### Crystals that contain indium with a target elastic constant C13: a computational search

To identify which of 11 crystals that contain indium has an elastic constant C13 of 30.85 GPa within 1.00 GPa, we compute the elastic constant C13 of individual candidates sequentially with PBE+D3 in CP2K. Previously calculated values of the mean nearest-neighbour distance are available for all candidates and are reported in the table that follows.

```
candidate,structure,mean nearest-neighbour distance (Å)
AlIn2AsP2,P3m1,2.488
AlInAsP,P3m1,2.488
Sr2Zn4InTl,R-3m,3.086
AlInP2,R3m,2.416
GaInS3,R3c,2.418
GaInAsN,P3m1,2.156
AlInCu2Te4,I-4,2.622
GaIn2Sb3,P3m1,2.774
GaInSeS,R3m,2.518
In2SeS,P-3m1,2.610
LiIn2AgTe4,I-4,2.743
```

Earlier results for crystals that contain indium show that those with a larger mean nearest-neighbour distance mostly have a lower elastic constant C13. This tendency guides the choice of candidates.

Calculation of the elastic constant C13 of GaInAsN, the first candidate, gives 44.25 GPa. This result is too high, so a crystal with a larger mean nearest-neighbour distance is chosen next: GaInS3, with a mean nearest-neighbour distance of 2.418 Å. It gives 43.17 GPa. The value lies above the target. The next candidate, LiIn2AgTe4, has a larger mean nearest-neighbour distance of 2.743 Å and gives 30.52 GPa. Accordingly, this is the crystal in question, and the search ends here.